**Solution: choosing the biaxial strain in the (0001) plane that gives W3MoSeS7 (P3m1) its wanted mean nearest-neighbour distance**

Using PBE+D3(BJ) in GPAW 26.7.0, runs at several settings of biaxial strain in the (0001) plane are made until the mean nearest-neighbour distance of W3MoSeS7 (P3m1) lies within 0.0010 Å of 2.4172 Å. Runs can be done only at -1, 0, +1 and +2 %.

The first run, at +1 %, gives 2.4232 Å. Here the value is too high. It is known that stretching a crystal usually moves its atoms apart, so −1 % is chosen next. The run gives 2.4104 Å.

Next comes 0 %, the available setting nearest to +0.1 %, where a straight line through the last two runs reaches the target. It gives 2.4167 Å. Here the result meets the target of 2.4172 Å within the tolerance, and the search is finished.